### Search over the strain along [1-100] under uniaxial stress for a target volume per atom of Ti2GaCuO6 (R3)

This search looked for the strain along [1-100] under uniaxial stress that gave Ti2GaCuO6 (R3) a volume per atom of 10.479 Å³, within 0.004 Å³. The volume per atom was calculated with PBE, using VASP 6.6.1. The only settings at which runs could be carried out were -0.8, 0, +0.8 and +1.6 %.

The first run, at −0.8 %, gave 10.453 Å³. At this point the value was too low. From physics, stretching a crystal usually gives it more volume. Following this, +0.8 % was run next and gave 10.506 Å³. From a straight line through the two most recent runs, the target lay at about −0.02 %. The next run was made at 0 %, the nearest available setting, and gave 10.478 Å³. This met the target of 10.479 Å³ within the tolerance, so the search was complete.